**Search among films that contain arsenic for a wanted electron affinity**

One candidate at a time, the electron affinity is calculated with LAK in VASP 6.6.1 until one of 13 films that contain arsenic gives 4.69 eV within 0.05 eV. All structures had been relaxed with PBE prior to the calculations.

Earlier calculations give the following band gap for the candidates.

| candidate | crystal structure | film | band gap (eV) |
|---|---|---|---|
| B2SbAs(11-20) | P3m1 | 7.1 Å | 1.02 |
| Al5AsP4(11-20) | R3m | 7.9 Å | 1.93 |
| AlGaIn2As4(010) | Cm | 4.2 Å | 2.08 |
| Al3Ga3Bi2SbAs3(010) | Cm | 6.4 Å | 0.44 |
| In3AsP2(100) | I-4m2 | 8.5 Å | 1.55 |
| Al5B5Sb2As8(11-20) | – | 9 Å, Sb at the surface | 0.77 |
| AlBAs2(11-20) | – | 9 Å, As at the surface | 0.85 |
| AlInAsP(11-20) | R3m | 8.2 Å | 1.84 |
| RbAsF6(11-20) | R-3 | 11.7 Å | 5.88 |
| AlAs(110) | zinc blende | 4.1 Å | 2.41 |
| In5Sb3As2(100) | I-4m2 | 9.2 Å | 0.91 |
| Al4SbAsP2(010) | Cm | 10.1 Å | 1.22 |
| Al2SbAs(11-20) | R3m | 6.3 Å | 0.42 |

For films that contain arsenic, band gap and electron affinity have mostly moved in opposite directions in earlier results: a larger band gap, a smaller electron affinity. Candidates are picked accordingly. The first candidate, Al5B5Sb2As8(11-20), gives 4.16 eV. Since the value is below the target, Al2SbAs(11-20) follows, with its smaller band gap of 0.42 eV. It gives 4.84 eV. A straight line through the last two results puts the target at a band gap of about 0.50 eV. Nearest among those left: Al3Ga3Bi2SbAs3(010) (0.44 eV), giving 4.48 eV. End of search, three runs in total. By the results and the rule used to choose candidates, the band gap sought lies between 0.42 eV and 0.44 eV. No untried candidate has a band gap in this window. Closest: Al2SbAs(11-20), with 4.84 eV.